Here is how I found the biaxial strain in the (0001) plane at which Be (hcp) has an in-plane stress of 2.758 GPa, to within 0.500 GPa. All runs were done with PET-MAD-S 1.6 in UPET 0.3.1. Runs are possible only at -1.6, -0.8, +0.8 and +1.6 %, so that is the set of settings to choose from.

My starting point was -1.6 %, and the result there was -5.383 GPa. The value so far was too low, and since more stretching needs more tensile stress, the next setting had to lie on the side that corrects this. I chose +0.8 %, which gave 2.535 GPa. Since this lies within the tolerance, the search was complete after two runs.